Searching among crystals that contain sulfur for a given longitudinal speed of sound

Here we search 9 crystals that contain sulfur for a longitudinal speed of sound of 5.1 km/s, allowing 0.1 km/s either way. Every calculation is a PET-OMAD-S+D3(BJ) run in UPET, made for one candidate before moving on.

The table lists the candidates together with their mean atomic masses, which are already known.

| candidate | mean atomic mass (u) |
|---|---|
| Sr2SeS (P4/mmm) | 71.6 |
| Zn5Te2Se2S (R3m) | 77.2 |
| SrS (rock salt) | 59.8 |
| Sr4Se3S (Pm-3m) | 77.4 |
| BiPS4 (I-4) | 61.4 |
| Zn5Te2Se2S (Imm2) | 77.2 |
| Mg2ZnCdS4 (P3m1) | 44.3 |
| Be2SeS (I-42d) | 32.3 |
| ZnCd2S3 (Imm2) | 64.4 |

Among crystals that contain sulfur, a higher mean atomic mass has mostly gone with a lower longitudinal speed of sound in earlier results, and this guides which candidate to try. We begin with Be2SeS, and its longitudinal speed of sound is found to be 6.8 km/s. That is too high, so we turn to a crystal with a higher mean atomic mass: BiPS4, whose mean atomic mass is 61.4 u. It gives 3.8 km/s. A linear estimate from the last two results points to a mean atomic mass of roughly 48.8 u. Among those not yet tried, Mg2ZnCdS4 lies nearest with 44.3 u, and we obtain 5.1 km/s. That matches the target of 5.1 km/s, so this crystal is the one sought.